Among 9 crystals of the CsCl type, the one with a volume per atom of 27.5 Å³, within 0.9 Å³, is sought. The volume per atom is calculated for one candidate at a time with BLYP+D4 in the unnamed plane-wave code.

Known values of the mean atomic mass are collected for every candidate in the table below.

| candidate | mean atomic mass (u) |
|---|---|
| HfPd | 142.46 |
| AlRu | 64.03 |
| PbTe | 167.40 |
| TiCo | 53.40 |
| CsI | 129.91 |
| PbSe | 143.09 |
| InPd | 110.62 |
| AlNi | 42.84 |
| TlBr | 142.14 |

For crystals of the CsCl type, a higher mean atomic mass has been found in earlier results to go mostly with a larger volume per atom, and the selection was guided accordingly.

The search is started with AlRu, which gives 13.3 Å³. This result is too low, so a crystal with a higher mean atomic mass is taken next: InPd, with a mean atomic mass of 110.62 u. It gives 18.0 Å³. Since the value is too low, the search moves to a higher mean atomic mass. For PbSe, with 143.09 u, 26.9 Å³ is obtained. This crystal is thus the one sought, and no further candidates were calculated. In total, three runs were made.